## A target minimum direct gap among crystals of three elements

Among 15 crystals of three elements, we look for one with a minimum direct gap of 3.590 eV ± 0.100 eV. Candidates are calculated one by one with AM05 in VASP. All calculations use structures relaxed earlier with PBEsol. The mean atomic mass of each candidate is already known:

| candidate | mean atomic mass (u) |
|---|---|
| TiSiC2 (P3m1) | 24.99 |
| ZnCdSe2 (R3m) | 83.93 |
| Si5GeN8 (Cc) | 23.22 |
| Si4SnC5 (I-4) | 29.11 |
| BaSr2S3 (P-3m1) | 68.12 |
| TaSbO5 (I4mm) | 54.67 |
| Li8HfO6 (R-3) | 22.00 |
| Ga2HgTe4 (I-4) | 121.49 |
| YAlO3 (P6_3/mmc) | 32.78 |
| ZnSiO3 (C2/m) | 28.29 |
| SrTiO3 (P6_3/mmc) | 36.70 |
| TeH2O3 (P1) | 29.60 |
| SiGeO4 (C222_1) | 27.45 |
| HfWO5 (I4mm) | 63.19 |
| Al2GaN3 (P6_3mc) | 27.62 |

For crystals of three elements, a higher mean atomic mass has mostly gone with a smaller minimum direct gap in earlier results, and the choice follows this.

The search starts with SrTiO3, which gives 1.778 eV.

To raise the result, the next crystal has a lower mean atomic mass: Li8HfO6, 22.00 u, giving 5.693 eV.

Linear estimate from the last two results: mean atomic mass about 29.90 u. The nearest remaining candidate, TeH2O3 at 29.60 u, gives 3.650 eV.

This crystal meets the target 3.590 eV, and the search ends.